At which strain along [0001] under uniaxial stress does the uniaxial stress of GaIn5N6 (P3m1) reach 2.17 GPa, within 0.40 GPa? SevenNet-0 calculations in SevenNet 0.13.0 answer this. The answer is limited to the computed settings, which are -2.4, -1.2, +1.2 and +2.4 %.

The search begins at +2.4 % with a result of 4.21 GPa. So far the value is too high. It is known that more stretching needs more tensile stress. Accordingly +1.2 % is tried next and yields 2.07 GPa. This is within the tolerance of the target, and the search ends after two runs.